# Search for the pressure at which AlN (wurtzite) reaches a given band gap

At which pressure does the band gap of AlN (wurtzite) reach 6.169 eV, within 0.010 eV? Calculations with PBE0@PBE in GPAW 26.7.0 answer this. All calculations use structures relaxed earlier with PBEsol. Each run must use one of the following settings: 0, 1.5, 3, 4.5 and 6 GPa.

The search starts at 6 GPa with a result of 6.446 eV. The first run was made at an end of the range, and its value exceeds the target. This leaves settings on one side only, and 3 GPa, run next, gives 6.314 eV.

The last two runs give a linear estimate of about −0.3 GPa, so the next run is at 0 GPa, the nearest available setting. It gives 6.174 eV. The result lies within the tolerance of the target, and the search stops after three runs.